# Share of Ba replaced by Sr required for a target density in BaTe (rock salt)

The aim was a density of 5.08 g/cm³ for BaTe (rock salt), with a tolerance of 0.01 g/cm³, reached by varying the share of Ba replaced by Sr. All runs were done in UPET at the PET-OMAD-S level. Runs were available for 0, 25, 50, 75 and 100 %, and only for these.

A first run was made at 0 %. It gave 5.25 g/cm³. The value from the first run was too high. That run had used an extreme setting, so all remaining settings lay on one side of it, and 25 % came next, giving 5.17 g/cm³. A straight line through the last two runs reached the target at about 53 %. The nearest available setting was 50 %, which gave 5.08 g/cm³. The search ended here, since the result was within the tolerance.